Target band gap within a set of crystals of space group Pmn2_1

We look for a crystal among 9 crystals of space group Pmn2_1 with a band gap of 3.514 eV, to within 0.200 eV. Each run covers one candidate, with WC in ABINIT 10.8.3. Relaxation of the structures was done earlier, with PBEsol.

The candidates and their known mean atomic masses are listed below.

| candidate | mean atomic mass (u) |
|---|---|
| NbTeO | 78.8 |
| GaHO2 | 25.7 |
| InHO2 | 37.0 |
| Mg2TeSe | 63.8 |
| AlHO2 | 15.0 |
| Mg2TeS | 52.1 |
| ScHO2 | 19.5 |
| WSiC2 | 59.0 |
| PtIrSi2 | 110.9 |

Earlier results show that for crystals of space group Pmn2_1 the mean atomic mass and the band gap mostly move in opposite directions: a higher mean atomic mass, a smaller band gap. The choice follows this rule. The first calculation, for InHO2, gives 1.981 eV. Too low. We move to a lower mean atomic mass and take ScHO2 (19.5 u), which gives 4.463 eV. The last two results, joined by a straight line, point to a mean atomic mass near 26.2 u. Among those left, GaHO2 at 25.7 u is closest, and it gives 3.422 eV. With the target, 3.514 eV, met, this is the crystal sought. The search ends after three runs.